We are looking for a crystal among 9 crystals of space group P4/mmm that contain aluminium whose longitudinal speed of sound is 5.99 km/s, give or take 0.08 km/s. Each candidate is calculated separately with MACE-MPA-0 in MACE 0.3.16.

For every candidate, the mean atomic mass is known beforehand and listed here.

```
candidate  mean atomic mass (u)
Al2RhMo                    63.2
Al5CuWMo                   59.8
Lu2ScAlO6                  51.8
NbAl                       59.9
ZrZn2Al                    62.2
Al4CoRh                    45.0
Ca2TaAlO6                  38.4
LaScAl2O6                  33.4
CaZrAl2O6                  28.1
```

The choice is guided by what earlier results show for crystals of space group P4/mmm that contain aluminium: where the mean atomic mass is higher, the longitudinal speed of sound is mostly lower.

First we calculate Al4CoRh and get 6.86 km/s. We are above the target. The next crystal, Al5CuWMo, has a higher mean atomic mass (59.8 u) and gives 6.29 km/s. Too high. We pick Al2RhMo, whose mean atomic mass is higher at 63.2 u, and obtain 5.87 km/s. Fitting a straight line to the last two results gives a mean atomic mass of about 62.2 u. The best match left is ZrZn2Al (62.2 u), which comes out at 6.04 km/s. Its value is close enough to 5.99 km/s, which makes it the crystal we wanted. The search took four runs.